For Al4As3P (Pmm2), the task is to tune the biaxial strain in the (001) plane until the volume per atom is 21.860 Å³, within 0.020 Å³. Each setting is calculated with GFN1-xTB in tblite. The calculations can be done at 0, +1, +2 and +3 % and at no other settings.

At 0 %, the starting point, the result is 21.548 Å³.

Our current value was too low. Physics helps here: stretching a crystal usually gives it more volume. That fixes the side of the next setting, +2 %, and the run there gave 21.874 Å³.

The value is within the tolerance, and we stopped the search at this point, after two runs in total.